# A screen of crystals of space group C2 that contain sulfur by band gap

The goal was to find, among 8 crystals of space group C2 that contain sulfur, a crystal with a band gap of 0.804 eV, give or take 0.030 eV. Candidates were calculated one by one with LDA in SIESTA.

Previous calculations supplied the starting point, namely the formation energy of each candidate, listed here.

| candidate | formation energy (eV/atom) |
|---|---|
| Zn2Cd4TeS5 | −0.654 |
| Li2Ga2TeS3 | −1.003 |
| Ga2Au2TeS3 | −0.340 |
| Te8S | −0.008 |
| Zn2Cd4Te3S3 | −0.466 |
| ZnCd2S3 | −0.757 |
| Ga2Cu2TeS3 | −0.525 |
| Al2Cu2TeS3 | −0.771 |

Earlier results for crystals of space group C2 that contain sulfur showed that those with a higher formation energy mostly had a smaller band gap, and this guided the choice.

The first candidate was Zn2Cd4TeS5, with a band gap of 1.071 eV.

With the result too high, the next pick was Ga2Cu2TeS3, whose formation energy was higher at −0.525 eV/atom. It gave 0.790 eV.

That was close enough to 0.804 eV, so this crystal was the one the search had been looking for. It took two runs.